We look for the biaxial strain in the (001) plane that brings the volume per atom of Ba2TiNbO6 (P4/mmm) to 13.967 Å³, allowing a deviation of 0.040 Å³. Each run uses PBE in GPAW. The available settings are -2, -1, 0, +1 and +2 %, and no other values can be run.

We start at 0 %. The result is 13.567 Å³.

The value so far is too low. Since stretching a crystal usually gives it more volume, the next setting to try is +2 %, which gives 13.945 Å³. No more runs are needed, since this result is within the tolerance of the target.